# Screening films with (110) faces for a target electron affinity

Among 14 films with (110) faces, the one with an electron affinity of 4.176 eV, within 0.100 eV, was sought by calculating one candidate after another with PBEsol in VASP. Previous calculations supply the band gap for all candidates, listed in the table that follows.

```
candidate       crystal structure                    film  band gap (eV)
BaSrTe2(110)                    –  9 Å, Ba at the surface          1.463
In2AsN(110)                     –   9 Å, N at the surface          0.167
HgS(110)              zinc blende                  12.5 Å          0.407
SrF2(110)                fluorite                   4.1 Å          5.936
HgTe(110)             zinc blende                   6.9 Å          0.735
LiInSe2(110)                I-42d                   4.2 Å          2.288
Cs2NaScI6(110)              Fm-3m                  12.6 Å          2.011
ScCuSe2(110)                I-42d                   8.0 Å          0.865
MgF2(110)                  rutile                  13.1 Å          5.900
BPC2(110)                  P222_1                  14.3 Å          0.400
Mg2CdO3(110)               I4/mmm                   6.7 Å          1.418
SrTe(110)                       –  9 Å, Sr at the surface          1.625
GaAs(110)             zinc blende                  14.1 Å          0.684
ZnO(110)              zinc blende                   6.5 Å          1.335
```

Since earlier results for films with (110) faces mostly pair a larger band gap with a smaller electron affinity, candidates were chosen with this in mind.

The search begins with HgS(110), which gives an electron affinity of 5.122 eV. The value is too high, which points to a crystal with a larger band gap, and Cs2NaScI6(110), whose band gap is 2.011 eV, yields 3.690 eV. A straight line through the last two results puts the target at a band gap of about 1.467 eV. Of the candidates left, BaSrTe2(110) comes nearest, at 1.463 eV, and it gives 2.471 eV. The result for BaSrTe2(110) moved away from the target, against the rule of thumb, so the band gap is evidently not all that counts. The search goes on. Since the result lies below the target, the next candidate has a smaller band gap. It is GaAs(110), at 0.684 eV, and it gives 4.221 eV. This crystal meets the target within the tolerance and ends the search.